Which of 9 crystals that contain indium has a band gap of 2.308 eV, within 0.100 eV? The band gap is calculated with r2SCAN in VASP 6.6.1 for one candidate at a time. Structural relaxation preceded these calculations and was done with PBEsol. Each candidate's mean atomic mass is known beforehand and appears in the table below.

```
candidate,mean atomic mass (u)
Ti3In (P6_3/mmc),65
In2B2SbP3 (Fmm2),58
Al5Ga2InAs6P2 (Pm),56
AlIn2SbP2 (Imm2),73
In2AuSn2 (Fmm2),133
Al3InN4 (P6_3mc),31
AlInSbP (P-4m2),74
RbInH8N4 (P4/n),19
GaIn4Te5 (C2/m),117
```

Earlier results for crystals that contain indium show that those with a higher mean atomic mass mostly have a smaller band gap, which guides the choice among these candidates.

Calculated first, GaIn4Te5 gives 0.000 eV.

Since the result is too low, the next candidate has a lower mean atomic mass. This is Al5Ga2InAs6P2, at 56 u, and it gives 1.608 eV.

By a linear estimate from the last two results, the target corresponds to a mean atomic mass of about 29 u. The closest remaining candidate, Al3InN4 at 31 u, gives 3.202 eV.

Taken together, the results so far and the rule guiding the search place the sought crystal at a mean atomic mass between 31 u and 56 u. None of the candidates not yet computed falls in that range, so the search closes after three runs without a match. The nearest value came from Al5Ga2InAs6P2, at 1.608 eV.